The aim is a lattice parameter c of 4.6216 Å for Co3IrMo4 (Pmm2), within 0.0020 Å. The pressure required is searched for with r2SCAN in VASP 6.6.1. Calculations are available for 0, 2, 4 and 6 GPa only.

The search is started at 0 GPa, which gives 4.6558 Å. It is known that pressure usually shortens the lattice parameters. As the current value is too high, 2 GPa is run next and gives 4.6441 Å. A straight line through the last two runs reaches the target at about 5.8 GPa. The nearest available setting, 6 GPa, gives 4.6230 Å. This is within the tolerance, and the search is ended.